Target effective electron mass within crystals of space group Fm-3m

Target: an effective electron mass of 0.12 mₑ, within 0.02 mₑ, among 13 crystals of space group Fm-3m. Candidates are run one by one with LAK in VASP. For each candidate, the band gap from earlier calculations is as follows.

| candidate | band gap (eV) |
|---|---|
| Ca2ZrPbO6 | 3.2 |
| Cs2TaNbO6 | 2.0 |
| Sr2ZrTiO6 | 3.0 |
| MgGe2TeO6 | 2.6 |
| La2ScAlO6 | 3.7 |
| Sr2TiPbO6 | 2.1 |
| La2ScGaO6 | 3.6 |
| Sr2AlSbO6 | 3.3 |
| Ba2ZrTiO6 | 2.9 |
| Sr2SnPbO6 | 0.4 |
| Ba2TaAlO6 | 4.2 |
| Cs2AgSbCl6 | 1.9 |
| Cs2AgSbBr6 | 1.4 |

Earlier results show a pattern for crystals of space group Fm-3m. Those with a larger band gap mostly also have a larger effective electron mass, which guides the next pick.

La2ScAlO6 is run first and yields 0.62 mₑ.

Above the target. A smaller band gap is tried with Cs2AgSbBr6 (1.4 eV), which gives 0.29 mₑ.

The result exceeds the target, so the search moves to a smaller band gap: Sr2SnPbO6 (0.4 eV) yields 0.13 mₑ.

That matches the target of 0.12 mₑ, so this is the crystal sought. The search ends after three runs.